Calculations at the HSE06 level with VASP were used to find the pressure for which the band gap of SrSiO3 (cubic perovskite) equals 5.437 eV to within 0.050 eV. The available settings are restricted to 0, 5, 10 and 15 GPa.

A value of 4.758 eV resulted from the initial run at 0 GPa. The first run was performed at an end of the range of settings and fell short of the target. The remaining candidates therefore lay on one side only, and the calculation was repeated with 5 GPa, giving 5.094 eV. From a straight line through the two most recent points, the target is expected at about 10.1 GPa. The run at 10 GPa, the nearest available setting, yielded 5.407 eV. With this value, the target is reproduced within the tolerance, and the search was terminated.